The question is at which biaxial strain in the (100) plane the mean nearest-neighbour distance of CeCu2SiGe (I4mm) reaches 2.5154 Å, within 0.0020 Å. Calculations with PBEsol in the unnamed code answer it. The only settings that can be computed are -1.6, -0.8, 0, +0.8 and +1.6 %.

The first run is at -1.6 %. It gives 2.4937 Å. The current value is too low. From physics, stretching a crystal usually moves its atoms apart. The search therefore moves to 0 %. This run gives 2.5164 Å.

The result lies within the tolerance. The search took two runs in total. Exactly 2.5154 Å would lie at about -0.070 %. This follows from interpolating between the runs.